### Adjusting biaxial strain in the (001) plane to reach a target volume per atom in AlInAg2Te4 (I-4)

At which biaxial strain in the (001) plane does the volume per atom of AlInAg2Te4 (I-4) come to 32.482 Å³, to within 0.030 Å³? This question is addressed through r2SCAN calculations carried out in VASP. Runs are possible at -1.6, -0.8, 0, +0.8 and +1.6 % and at no other settings.

The initial run was made at 0 % and produced 32.340 Å³.

It is established that stretching a crystal usually gives it more volume. Given that the value so far is too low, the next setting to examine is +1.6 %, and its result is 32.644 Å³.

A straight line through the last two runs reaches the target at about +0.75 %. The nearest available setting is +0.8 %, which gave 32.498 Å³.

This lies within the tolerance of the target, and the search is concluded after three runs.

The following table records each of these runs in the sequence in which it was performed.

```
strain (%)  volume per atom (Å³)
0                         32.340
1.6                       32.644
0.8                       32.498
```